**Finding the share of As replaced by Sb at which Ga2InAs2P (Imm2) reaches a target density**

For Ga2InAs2P (Imm2), we look for the share of As replaced by Sb that gives a density of 5.377 g/cm³ within 0.010 g/cm³. Each run is a calculation with PET-OMAD-S in UPET. Only the settings 0, 25, 50, 75 and 100 % can be used in the calculations.

The run at 50 % serves as a starting point and gives 5.271 g/cm³. Too low so far. To find out which way the value moves, we try 75 % and obtain 5.328 g/cm³. A straight line through the last two runs reaches the target at about 96 %. The nearest available setting is 100 %, which gives 5.375 g/cm³. With this value the target of 5.377 g/cm³ is met within the tolerance, and the search is finished.